Effect of biaxial strain in the (0001) plane on the maximum zone-centre phonon frequency without LO shift of GeTe (R3m)

At which biaxial strain in the (0001) plane does the maximum zone-centre phonon frequency without LO shift of GeTe (R3m) reach 125.92 cm⁻¹, within 0.80 cm⁻¹? Calculations with PBEsol in GPAW answer this question. For this search, the permitted settings are -1.5, -0.75, 0, +0.75 and +1.5 % and no others.

At 0 %, the first run gives 122.31 cm⁻¹.

The result falls short of the target. To find which way to move, a second run is made at -0.75 %, with 126.22 cm⁻¹.

That is close enough to 125.92 cm⁻¹, so the search stops after two runs.